Which of 13 crystals with the half-Heusler structure that contain silicon has a minimum optical phonon frequency of 239.2 cm⁻¹, within 4.0 cm⁻¹? Candidates are calculated one by one with PBEsol in VASP 6.6.1.

For each candidate, mean nearest-neighbour distance is already known from earlier calculations:

| candidate | mean nearest-neighbour distance (Å) |
|---|---|
| NbRhSi | 2.530 |
| AlInSi | 2.760 |
| TaNiSi | 2.430 |
| HfPdSi | 2.598 |
| ZrPtSi | 2.629 |
| PtWSi | 2.546 |
| TiPtSi | 2.529 |
| HfPtSi | 2.614 |
| RuSiGe | 2.491 |
| CoRuSi | 2.354 |
| CoMoSi | 2.377 |
| TiNiSi | 2.388 |
| HfWSi | 2.649 |

For crystals with the half-Heusler structure that contain silicon, a larger mean nearest-neighbour distance has mostly gone with a lower minimum optical phonon frequency in earlier results. That trend steers the selection. Starting point ZrPtSi, result 213.7 cm⁻¹. This lies below the target. A crystal with a smaller mean nearest-neighbour distance is tried next: PtWSi, at 2.546 Å. The result is 177.4 cm⁻¹. The result for PtWSi moved away from the target, against the rule of thumb. Mean nearest-neighbour distance is not all that counts. Result too low. Next candidate TiNiSi, mean nearest-neighbour distance 2.388 Å, smaller than before. Result 305.1 cm⁻¹. Straight-line estimate for mean nearest-neighbour distance: 2.470 Å. Of the remaining crystals, RuSiGe (2.491 Å) comes closest. Result 182.2 cm⁻¹. A straight line through the last two results puts the target at a mean nearest-neighbour distance of about 2.443 Å. Closest remaining: TaNiSi (2.430 Å), giving 239.2 cm⁻¹. That matches the target of 239.2 cm⁻¹, so this crystal is the answer. Search closed after five runs.